**Finding the pressure that gives LiF (rock salt) a chosen Young's modulus**

The question: at which pressure does the Young's modulus of LiF (rock salt) reach 155.2 GPa, within 5.0 GPa? Calculations with PBEsol in VASP answer it. Only the settings 0, 5, 10, 15 and 20 GPa are open to us.

We begin at 0 GPa. The result is 130.1 GPa.

The search starts at the edge of the range of settings. That first value is already too low. So every remaining candidate lies on one side. Next comes 5 GPa. The result is 158.2 GPa.

This meets the target within the tolerance. The search took two runs.

An interpolation between runs places exactly 155.2 GPa at about 4.47 GPa.